Calculations with rigid-ion Morse in LAMMPS 22 Jul 2025 were used to find the biaxial strain in the (0001) plane that brings the density of MgZnSn2O6 (R3) to 6.35 g/cm³ within 0.02 g/cm³. The computed settings are restricted to -2, -1, 0, +1 and +2 %.

The first run, at +2 %, gives 6.04 g/cm³. The result is too low. The side of the next step is fixed by the fact that stretching a crystal usually lowers its density, and the run at 0 % gave 6.20 g/cm³. From a straight line through the previous two runs, the target is expected at about -1.9 %. The next run was therefore made at -2 % and gives 6.36 g/cm³. This value lies within the tolerance of the target, and the search stops here.